# A target surface energy among films with (001) faces

Here we have 9 films with (001) faces, and we want the one whose surface energy is 2.52 J/m², give or take 0.09 J/m². The surface energy of each candidate gets calculated with PBE in Quantum ESPRESSO, one after the other.

From earlier calculations we already know the mean nearest-neighbour distance of each candidate:

| candidate | crystal structure | film | mean nearest-neighbour distance (Å) |
|---|---|---|---|
| W(001) | bcc | 11.2 Å | 2.70 |
| Hf2S3O(001) | P2_1 | 19.7 Å | 2.26 |
| TiCu(001) | P4/nmm | 17.8 Å | 2.60 |
| CuAgSn(001) | I4/mmm | 12.8 Å | 2.74 |
| MgPb(001) | C2/m | 21.4 Å | 3.17 |
| InTe(001) | rock salt | 12.6 Å | 3.08 |
| PdSi(001) | P4/nmm | 20.1 Å | 2.47 |
| Sc5PN4(001) | I4/m | 9.5 Å | 2.21 |
| Sc2InN3(001) | Immm | 9.7 Å | 2.15 |

Earlier results for films with (001) faces show that those with a larger mean nearest-neighbour distance mostly have a lower surface energy, so we use that to choose.

Starting with CuAgSn(001), we get a surface energy of 0.43 J/m². The result lies below the target. The next candidate therefore has a smaller mean nearest-neighbour distance, namely Sc2InN3(001) at 2.15 Å, and gives 2.45 J/m². Here we have it: this crystal is the one we wanted.